Searching over pressure for a target mean nearest-neighbour distance in V2CO (R-3m)

The task is to find the pressure at which V2CO (R-3m) has a mean nearest-neighbour distance of 2.014 Å. A result within 0.001 Å counts. We use LDA in CP2K 2026.2. The available settings are 0, 1.5, 3 and 6 GPa. No values in between can be computed here.

We start at 0 GPa. The result is 2.016 Å. We are too high at the moment. Recall that pressure usually brings the atoms closer together. This points us to 3 GPa, which gives 2.010 Å. Draw a straight line through the last two runs. It reaches the target at about 1.0 GPa. The nearest available setting is 1.5 GPa. It gives 2.013 Å. This is close enough to the target of 2.014 Å. We stop here.

Below, each run appears once, in the order in which it was made.

```
pressure (GPa)  mean nearest-neighbour distance (Å)
0                                             2.016
3                                             2.010
1.5                                           2.013
```